Among 13 crystals of space group R-3m that contain nitrogen, I looked for one with an isotopically pure lattice thermal conductivity at 300 K of 51.40 W/(m K) within 2.00 W/(m K), calculating the isotopically pure lattice thermal conductivity at 300 K with PET-MAD-S 1.6 in UPET for one candidate at a time. From earlier calculations, I compiled the Debye temperature of all candidates, as listed below.

```
candidate,elastic Debye temperature (K)
Sc3AlN4,923.22
Si3Ge3N8,993.43
HfGe5N8,681.41
ScAl2InN4,797.39
Ge5SnN8,721.05
Sc3GaN4,763.59
SiGe5N8,835.23
GaAlN2,866.17
ZnGeN2,589.65
Sc4GaN5,789.65
Zr3Ge3N8,531.31
Y2ScInN4,575.81
Ge3Sn3N8,601.61
```

The choice of candidates was guided by earlier results for crystals of space group R-3m that contain nitrogen, in which a higher Debye temperature was mostly accompanied by a higher isotopically pure lattice thermal conductivity at 300 K.

1. My first calculation was for Sc3GaN4, giving 8.40 W/(m K).
2. The result lies below the target, which calls for a higher Debye temperature. I took Si3Ge3N8, at 993.43 K, and its calculation gave 50.08 W/(m K).

With this result inside the tolerance, I identified this crystal as the one sought.